The question is at what pressure the electronic permittivity of Ga2S3 (Imm2) reaches 7.073, to within 0.040. It is answered by calculations with LDA in VASP. The set-up allows 0, 2, 4 and 6 GPa only, so any answer has to come from one of these.

A first calculation at 0 GPa comes out at 6.564. As the opening run used the end-most setting and the result was too low, the search can only go one way from here. 4 GPa gave 7.067. This meets the target of 7.073 to within the tolerance, and the search ends.